### Lattice parameter a of AlNi (CsCl type) as a function of pressure

The aim is the pressure at which AlNi (CsCl type) has a lattice parameter a of 2.824 Å, within 0.003 Å. Runs with r2SCAN in VASP are used to find it. Runs are available only at 0, 4, 8 and 12 GPa.

At 0 GPa, the first result is 2.862 Å. It is known that pressure usually shortens the lattice parameters. The value so far being too high, 8 GPa was chosen next and gave 2.822 Å. The target of 2.824 Å is met within the tolerance, and the search is complete.